**Screening of crystals that contain indium for a given volume per atom**

The goal is a crystal with a volume per atom of 30.0 Å³, within 0.3 Å³. The candidates are 8 crystals that contain indium. We compute them one after another with HSE06 in VASP 6.6.1.

The mean atomic mass is already known for every candidate, as listed below.

```
candidate    structure  mean atomic mass (u)
AlInTe2         I4/mcm                 99.25
InCuTe2          I-42d                108.39
ScInAu2S4       P222_1                 85.24
CaIn2O4         spinel                 47.67
Al3InAs4          Pmm2                 61.93
Al3Ga2InSb6       P3m1                 88.81
In3As2P          I-4m2                 87.55
MgIn2SnAs4        Aem2                 84.04
```

Earlier results for crystals that contain indium show that a higher mean atomic mass mostly goes with a larger volume per atom. This trend guides the choice of candidates.

Our first candidate, InCuTe2, yields 30.5 Å³.

This exceeds the target. The next candidate has a lower mean atomic mass. We choose AlInTe2, with 99.25 u, which yields 30.9 Å³.

Against the rule of thumb, AlInTe2 increases the distance to the target. The mean atomic mass is thus not all that counts. Since the value is above the target, we try Al3Ga2InSb6, with a lower mean atomic mass of 88.81 u. This gives 30.1 Å³.

This lies within the tolerance, so this crystal is the one looked for.